**Searching among lead-doped crystals that contain oxygen for a chosen substitution energy**

Among 9 lead-doped crystals that contain oxygen, the search is for a crystal with a substitution energy of 5.969 eV, allowing 0.300 eV. Each candidate's substitution energy is computed in turn with r2SCAN in the unnamed plane-wave code.

Each candidate's change in volume per atom is known from earlier work of this kind and is shown in the following table.

```
candidate   crystal structure                      defect  change in volume (%)
In2O3                     R3m  Pb-doped, cell of 35 atoms                   1.5
LiNb3O8                  Cmcm  Pb-doped, cell of 48 atoms                  −3.4
GaCuSiO4                   Cc  Pb-doped, cell of 42 atoms                   4.0
Ti2O3                    R-3c  Pb-doped, cell of 40 atoms                   3.0
La2O3                   P-3m1  Pb-doped, cell of 45 atoms                  −0.1
Sr6TaO8                 Fm-3m  Pb-doped, cell of 30 atoms                   0.5
LaYAl2O6                  R32  Pb-doped, cell of 40 atoms                   6.0
Zn3Al2SnO8                 Cm  Pb-doped, cell of 28 atoms                   6.8
SiO2                   rutile  Pb-doped, cell of 48 atoms                   4.5
```

Previous results for lead-doped crystals that contain oxygen reveal that the change in volume per atom and the substitution energy tend to rise together, those with a larger change in volume per atom mostly having a higher substitution energy. This helps to narrow the search. The first candidate is Pb-doped SiO2, whose substitution energy comes out as 9.084 eV. Since the value is too high, the next candidate should have a smaller change in volume per atom. Pb-doped In2O3, with 1.5 %, gives 2.586 eV. The target should lie near a change in volume per atom of 3.1 %, by a straight line through the last two results. Pb-doped Ti2O3 has 3.0 %, the nearest value left. The calculation gives 5.825 eV. That matches the target of 5.969 eV, so this crystal is the one being looked for.